A target elastic constant C11 among crystals of space group P4/mmm that contain molybdenum

Below, 10 crystals of space group P4/mmm that contain molybdenum are examined one at a time until one has an elastic constant C11 within 10.00 GPa of 207.42 GPa. Each elastic constant C11 is calculated with PET-OMAD-S in UPET. We already have the formation energy of every candidate from earlier calculations. These values are:

| candidate | formation energy (eV/atom) |
|---|---|
| Ti2Ru3Mo | -0.42 |
| TiAlMo2 | -0.07 |
| YMo4N5 | -0.20 |
| TiTaW2Mo4 | -0.13 |
| TiTaMo2 | -0.11 |
| HfMoN2 | -1.11 |
| TiTaAl5Mo | -0.25 |
| AlMoN2 | -0.63 |
| TaMoN2 | -0.70 |
| ZrMoCN | -0.86 |

We rely on a trend seen in earlier results for crystals of space group P4/mmm that contain molybdenum. Those with a higher formation energy mostly have a lower elastic constant C11.

The first candidate is AlMoN2, whose elastic constant C11 comes out at 571.80 GPa. Since the result exceeds the target, the next choice is TiTaMo2, whose formation energy of -0.11 eV/atom is higher. It yields 258.19 GPa. The value is too high, which points to a higher formation energy. The next choice, TiAlMo2 at -0.07 eV/atom, yields 211.89 GPa. This crystal meets the target of 207.42 GPa, and the search stops after three runs.